This entry searches 11 crystals that contain bromine for an effective electron mass of 0.456 mₑ within 0.009 mₑ, calculating one candidate at a time by PBE in GPAW.

For each candidate, the table gives its band gap from earlier calculations.

```json
[
  {"candidate": "Ag3BrCl2", "structure": "P-6m2", "band gap (eV)": 0.7},
  {"candidate": "Li12IBr2Cl9", "structure": "C2/m", "band gap (eV)": 4.4},
  {"candidate": "Li4BrCl3", "structure": "Cmmm", "band gap (eV)": 5.4},
  {"candidate": "LiAg3Br2Cl2", "structure": "P4mm", "band gap (eV)": 0.8},
  {"candidate": "Ag3BrCl2", "structure": "Immm", "band gap (eV)": 0.8},
  {"candidate": "NaAg4Br5", "structure": "C2/m", "band gap (eV)": 1.1},
  {"candidate": "CsPbBrCl2", "structure": "P4/mmm", "band gap (eV)": 1.8},
  {"candidate": "Na2CuBr2Cl", "structure": "P3m1", "band gap (eV)": 1.4},
  {"candidate": "RbPbBr3", "structure": "cubic perovskite", "band gap (eV)": 1.7},
  {"candidate": "K2SeBr6", "structure": "Fm-3m", "band gap (eV)": 1.6},
  {"candidate": "Cs2BrCl", "structure": "C2/m", "band gap (eV)": 4.4}
]
```

In earlier results for crystals that contain bromine, crystals with a larger band gap mostly had a larger effective electron mass. I rely on this when picking the next candidate.

A first calculation, for Na2CuBr2Cl, gives an effective electron mass of 0.314 mₑ. The value falls short of the target. Next comes Li12IBr2Cl9, with a larger band gap of 4.4 eV, and it gives 0.454 mₑ. This crystal fits 0.456 mₑ, and it ends the search after two runs.